This search looks for the biaxial strain in the (001) plane that brings the volume per atom of Ba2ScNbO6 (P4/mmm) to 14.422 Å³ (tolerance 0.030 Å³). Calculations use PBE in ABINIT 10.8.3. The available settings are limited to -1.6, -0.8, 0, +0.8 and +1.6 %, and the answer must be sought among these.

Run 1 at 0 % gives 14.278 Å³. The value so far is too low. Since stretching a crystal usually gives it more volume, the next run uses +1.6 %, which gives 14.596 Å³.

A straight line through the last two runs hits the target at about +0.72 %. The nearest available setting is +0.8 %, which gives 14.435 Å³. That is within the tolerance, so the search stops here after three runs.